## Finding the biaxial strain in the (110) plane at which TaAgO3 (Fd-3m) has the desired density

This search concerns TaAgO3 (Fd-3m): which biaxial strain in the (110) plane brings its density to 7.42 g/cm³, within 0.02 g/cm³? Each run is a calculation with MACE-MPA-0 in MACE. Runs may be made at -2.4, -1.2, 0, +1.2 and +2.4 %. No other settings are possible.

The search begins at 0 %, with a result of 7.64 g/cm³. The value obtained is too high. Physically, stretching a crystal usually lowers its density. The search accordingly proceeds to +1.2 %, with a result of 7.53 g/cm³. From a straight line through the last two points, about +2.4 % is expected to meet the target. The nearest setting is +2.4 %, and it gives 7.41 g/cm³. The target is 7.42 g/cm³, and this result falls within the tolerance. The search ends after three runs.